The goal is the share of Ti replaced by V that brings the mean nearest-neighbour distance of TiN (rock salt) to 2.11 Å, with a tolerance of 0.01 Å. The runs use SevenNet-l3i5 in SevenNet. Only the settings 0, 25, 50, 75 and 100 % are available for runs.

We start at 50 % and obtain 2.09 Å. To find the direction after a result below the target, we run at 25 % and obtain 2.11 Å. With the result inside the tolerance around the target of 2.11 Å, the search finishes after two runs.